Determination of the thickness of a film with (0001) faces yielding a specified band gap for LiNbO3 (R-3)

The question is at which thickness of a film with (0001) faces the band gap of LiNbO3 (R-3) comes to 4.014 eV, within 0.005 eV. It was answered by calculations with optB88-vdW using SIESTA 5.4.2. Relaxation of the crystal structures had been carried out with PBEsol before these calculations. The settings available for the runs are limited to 4.7, 9.4, 14.2 and 18.9 Å.

The search was begun at 14.2 Å, where 3.924 eV was obtained.

As the value was too low and the direction of change was not yet known, a second run was made at 4.7 Å. It gave 4.017 eV. The value agrees with the target of 4.014 eV within the tolerance, and the search was therefore stopped after two runs.